## Screening films with (11-20) faces by minimum direct gap

We want a crystal with a minimum direct gap of 3.0 eV, to within 0.1 eV, from a list of 12 films with (11-20) faces. The calculations, with r2SCAN+D3(BJ)-ATM in the unnamed code, go one candidate at a time. Here is the mean nearest-neighbour distance for each candidate, as found in earlier calculations.

| candidate | crystal structure | film | mean nearest-neighbour distance (Å) |
|---|---|---|---|
| LaYO3(11-20) | P-3m1 | 5.6 Å | 2.23 |
| InP(11-20) | wurtzite | 8.4 Å | 2.51 |
| In4CdSb4S(11-20) | R3m | 6.8 Å | 2.72 |
| GaInF6(11-20) | R-3 | 7.8 Å | 1.87 |
| Zr2AuIrSn2(11-20) | R3m | 4.5 Å | 2.63 |
| CuScO2(11-20) | R-3m | 8.0 Å | 1.87 |
| AlInSbAs(11-20) | P3m1 | 10.9 Å | 2.54 |
| LiTaO3(11-20) | R3c | 7.8 Å | 1.90 |
| Sc6TeO12(11-20) | R-3 | 9.2 Å | 1.96 |
| Ga2SbP(11-20) | R3m | 8.3 Å | 2.41 |
| CsCd4P3(11-20) | R-3m | 10.9 Å | 2.70 |
| GaIn4P5(11-20) | R3m | 8.2 Å | 2.47 |

For films with (11-20) faces, earlier results suggest a useful rule: where the mean nearest-neighbour distance is larger, the minimum direct gap is mostly smaller. This helps decide which candidate to try.

1. First in line is GaInF6(11-20), with a result of 4.3 eV.
2. Too high, so we move to a larger mean nearest-neighbour distance. The choice is LaYO3(11-20), whose mean nearest-neighbour distance is 2.23 Å, and its result is 3.0 eV.

The target of 3.0 eV has now been reached closely enough, and this crystal ends the search after two runs.